Target for this search: a minimum direct gap of 2.298 eV for MgZnSeS (P3m1), within 0.008 eV, set by choosing the biaxial strain in the (0001) plane. The runs are done with r2SCAN in GPAW. We can run the calculations at 0, +1, +2 and +3 %, and at no other settings.

At 0 %, the first result is 2.322 eV. Starting from an end setting gave a result that is too high. The search therefore proceeds in the one direction left open, to +1 %, where the result is 2.295 eV. Being within the tolerance, this result concludes the search. By interpolation, the value would be exactly 2.298 eV at about +0.89 %.